# Tuning the mean nearest-neighbour distance of Li2O (antifluorite) by share of O replaced by Te

To establish the share of O replaced by Te at which the mean nearest-neighbour distance of Li2O (antifluorite) equaled 1.996 Å to within 0.040 Å, a series of PBEsol calculations was run in Quantum ESPRESSO 7.5. Only the settings 0, 25, 75 and 100 % were available for the calculations.

At 100 %, the initial run resulted in 2.791 Å. With the first result too high at an end of the available range, all remaining candidates lay on a single side. 75 % was tried next and gave 2.394 Å. Continuing in the same direction beyond the last setting, a run at 25 % gave 2.194 Å. The last step went in the right direction but not far enough, so the next run was made further on, at 0 %. It gave 1.981 Å. This met the target of 1.996 Å within the tolerance, completing the search after four runs.

For reference, the complete set of runs is tabulated below in the order of execution.

| share replaced (%) | mean nearest-neighbour distance (Å) |
|---|---|
| 100 | 2.791 |
| 75 | 2.394 |
| 25 | 2.194 |
| 0 | 1.981 |